At which uniaxial strain along x does the volume per atom of ZrB2 (P6/mmm) reach 9.97 Å³, within 0.02 Å³? I answer this with PBEsol calculations in the unnamed code. The workflow only runs at a fixed set of settings, so I can choose among -3, -2.5, -2, -1.5, -1, -0.5, 0, +0.5, +1, +1.5, +2, +2.5 and +3 % and no other values.

My first run is at 0 % and gives 10.08 Å³. At this point the result was too high. It is known that stretching a crystal usually gives it more volume, so the next run used -2.5 % and gave 9.82 Å³. Drawing a straight line through the last two points, I expect the target at about -1.06 %. The run at -1 %, the nearest setting, gives 9.98 Å³. That is within the tolerance, so the search stops here.